We look for a crystal among 10 films with (001) faces that contain silicon whose work function is 4.64 eV, to within 0.06 eV. Candidates are calculated one by one with PBEsol in VASP 6.6.1.

Earlier calculations give the mean nearest-neighbour distance for every candidate, as shown in the following table.

```
candidate,crystal structure,film,mean nearest-neighbour distance (Å)
YbSi(001),Cmcm,15.3 Å,2.71
Ni2Si(001),Pnma,7.0 Å,2.28
BaPtSi(001),–,"10 Å, Pt at the surface",2.59
CoPtSi2(001),P2_1,4.7 Å,2.33
ZrPtSi(001),Pnma,7.5 Å,2.55
ZrSi2(001),Cmcm,7.3 Å,2.51
Ta2WSi6(001),C222,19.6 Å,2.55
Co2SiGe(001),P2_1,13.5 Å,2.29
CoIrSiGe(001),P2_1,14.1 Å,2.35
MoSi2(001),I4/mmm,7.8 Å,2.52
```

The choice is guided by what earlier results show for films with (001) faces that contain silicon: where the mean nearest-neighbour distance is larger, the work function is mostly smaller.

We start with BaPtSi(001). Its work function is 3.05 eV. The value lies below the target. The next candidate, Ni2Si(001), has a smaller mean nearest-neighbour distance of 2.28 Å and yields 4.61 eV. That matches the target of 4.64 eV, so this crystal is the one sought.